We have 12 crystals that contain magnesium and want the one with a formation energy of -1.835 eV/atom, allowing 0.070 eV/atom. The formation energy is calculated with PBE+D3(BJ) in SIESTA for one candidate at a time. Earlier calculations give the volume per atom of each candidate, listed in the table below.

```
candidate      structure  volume per atom (Å³)
MgCdCl4             C2/m                  23.5
Mg3GeO4             Cmmm                  10.6
MgZnCd2Se4          Imm2                  27.0
MgGeO2            P2_1/m                  13.7
Mg2SiH2O5           Imm2                  11.6
MgZnHg2Te4           I-4                  33.2
MgZnO2              Ima2                  12.7
MgTe         zinc blende                  33.6
Mg3Zn2Se5           Immm                  19.5
Mg2Hg2Te3Se           Pm                  31.8
Mg4CdSe5             R3m                  27.0
MgZnGe2O6             R3                  10.2
```

We pick candidates with one trend in mind. In earlier results for crystals that contain magnesium, a larger volume per atom mostly came with a higher formation energy. We start with MgTe. Its formation energy is -0.798 eV/atom. The value is too high, so we choose Mg3Zn2Se5, which has a smaller volume per atom of 19.5 Å³. The calculation gives -0.985 eV/atom. Since we are above the target, we move to a smaller volume per atom and try MgZnGe2O6, with a volume per atom of 10.2 Å³. This gives -1.856 eV/atom. The result is within the tolerance, and this crystal is the one the search was after.